# Finding a target Debye temperature among crystals that contain tin

Calculations with r2SCAN in VASP 6.6.1, one candidate at a time, should find which of 10 crystals that contain tin has a Debye temperature of 450.56 K within 20.00 K. For each candidate, the volume per atom is already known from earlier calculations:

| candidate | volume per atom (Å³) |
|---|---|
| BaCaSn2O6 (Fm-3m) | 13.591 |
| LaPd2Sn (P4/mmm) | 21.441 |
| In2CdSnP4 (I-42m) | 25.623 |
| Ti2SnPbO6 (I4mm) | 13.285 |
| Sn2SbCl (P-6m2) | 30.585 |
| Be2SiSnAs4 (I-4) | 20.591 |
| SiSn (zinc blende) | 27.206 |
| BeAg2SnS4 (I-42m) | 21.116 |
| Cd2GeSnAsP3 (P1) | 24.651 |
| CaSnO3 (cubic perovskite) | 12.989 |

Earlier results for crystals that contain tin show that those with a larger volume per atom mostly have a lower Debye temperature, and this guides the choice of the next candidate.

We begin with BeAg2SnS4 and obtain 264.40 K. Too low, so we pick a crystal with a smaller volume per atom, namely Ti2SnPbO6 at 13.285 Å³. It yields 362.87 K. The result lies below the target. We therefore turn to CaSnO3, whose volume per atom of 12.989 Å³ is smaller, and obtain 600.33 K. The results collected so far and the rule behind the search point to a volume per atom between 12.989 Å³ and 13.285 Å³. The untried candidates do not reach into this window, so the search closes without a find. Of the crystals computed, Ti2SnPbO6 comes closest, with 362.87 K.